# Locating the biaxial strain in the (0001) plane at which MoS2 (R3m) reaches a set mean nearest-neighbour distance

At which biaxial strain in the (0001) plane does the mean nearest-neighbour distance of MoS2 (R3m) reach 2.4013 Å, within 0.0007 Å? We answer this with PBE+D3(BJ) calculations in GPAW 26.7.0. Runs are possible only at -1, -0.5, 0, +0.5 and +1 %, so the answer is limited to these settings.

We start at 0 % and obtain 2.3993 Å.

The current result is too low, and stretching a crystal usually moves its atoms apart. The search accordingly continues with +0.5 % and obtains 2.4028 Å. Neither 0 % nor +0.5 % meets the tolerance, although the target of 2.4013 Å lies between their results and the two settings are neighbours. The closest result is 2.4028 Å, from +0.5 %. Drawing a straight line between both results gives about +0.29 % for the target.